To find the strain along [001] under uniaxial stress that brings the band gap of WBi2O6 (Aea2) to 1.84 eV (tolerance 0.01 eV), we ran a series of PBEsol calculations in CP2K 2026.2. Only the settings -1.6, -0.8, 0, +0.8 and +1.6 % are accessible in the present set of runs.

Our initial setting of 0 % gives 1.89 eV. This is too high. Since one run does not show which direction to take, a second run was made at +1.6 %, giving 2.02 eV. Linear estimation from the last two results places the target near -0.62 %, so we ran -0.8 %, which yields 1.84 eV. The target is thus reached at -0.8 %, with 1.84 eV, after three runs.